This search looks among 8 crystals with the rock-salt structure that contain oxygen for an elastic constant C12 of 48 GPa within 4 GPa. Each candidate is calculated in turn with PBEsol in VASP. Listed here is formation energy for the candidates, as found in earlier calculations.

```
candidate	formation energy (eV/atom)
ZnO	-1.38
BeO	-2.42
CoO	-0.56
MgO	-2.82
SrO	-2.83
CaO	-3.09
FeO	-0.90
EuO	-2.98
```

In earlier results for crystals with the rock-salt structure that contain oxygen, formation energy and elastic constant C12 mostly rise together: a higher formation energy goes with a higher elastic constant C12. This guides the choice.

The search begins with MgO, which gives 92 GPa.

Since the result is too high, EuO is chosen next for its lower formation energy of -2.98 eV/atom, and it gives 49 GPa.

The search is complete after two runs, since this crystal meets the target.